### A crystal with a chosen effective hole mass among crystals of space group R3m

Among 13 crystals of space group R3m, we look for one with an effective hole mass of 2.335 mₑ, within 0.050 mₑ. Each candidate is calculated in turn with r2SCAN in VASP.

Earlier calculations give the band gap of each candidate:

```
candidate,band gap (eV)
B2SbP,0.517
Mg4Zn3O7,3.044
ZnCdTe2,1.216
ZnAlPS,2.566
NaCNO,4.998
AlGa3TlP5,0.984
Ti4PdPt3SiSn3,0.856
Al2AsP,1.721
NaBrO3,3.877
FeSbO3,1.745
Cd3PbTe4,1.306
Al2Ga2InAs5,0.718
ZnHg2PbTe4,0.488
```

The choice of candidate follows a pattern seen earlier for crystals of space group R3m. Where the band gap is larger, the effective hole mass is mostly larger as well.

The first candidate is Mg4Zn3O7, with an effective hole mass of 1.256 mₑ. This is too low, so a crystal with a larger band gap is next: NaCNO, with 4.998 eV. It gives 2.329 mₑ. With a value this close to the target of 2.335 mₑ, this crystal is the answer, found after two runs.